For HfSiC2 (R3m), we are looking for the biaxial strain in the (0001) plane that gives a minimum direct gap of 1.13 eV within 0.01 eV. Each run is a PBEsol calculation in GPAW. For now, the set of settings we can run is limited to -2, -1, 0, +1 and +2 %.

The first run, at 0 %, gives 1.20 eV.

That is too high, and one run doesn't tell us which way to go, so we tried +2 % next. It gives 1.28 eV.

A straight line through the last two runs reaches the target at about -1.8 %. The nearest setting we can use is -2 %, which gives 1.13 eV.

That is within the tolerance, so the search ends here after three runs.